Goal: the pressure that brings the Fermi velocity of ZrNbCN (P4/mmm) to 8.388 ×10⁵ m/s, within 0.020 ×10⁵ m/s. Each run is a calculation with r2SCAN in VASP. These calculations start from structures relaxed earlier with PBEsol. The calculations can be set up at 0, 4, 8, 12 and 16 GPa, and at no other settings.

I start at 4 GPa, which gives 8.276 ×10⁵ m/s.

Too low so far. Since a single run gives no direction, a second one follows at 12 GPa, with 8.487 ×10⁵ m/s.

From the last two runs, a linear estimate gives 8.2 GPa. The closest setting available is 8 GPa, and it gives 8.385 ×10⁵ m/s.

This lies within the tolerance of the target, so the search ends here.